We look for the share of Mn replaced by Ti that brings the lattice parameter a of MnGaPt (P6_3/mmc) to 4.2570 Å, within 0.0010 Å, using LDA calculations in VASP. Only the settings 0, 8.33, 16.67 and 25 % are available for runs.

A first run at 16.67 % yields 4.2720 Å. Too high. With one run the direction is unknown, so a second run is made at 8.33 %. It gives 4.2703 Å. Right direction, too short a step. Going further, to 0 %, gives 4.2571 Å. The target 4.2570 Å is met within the tolerance, and the search ends.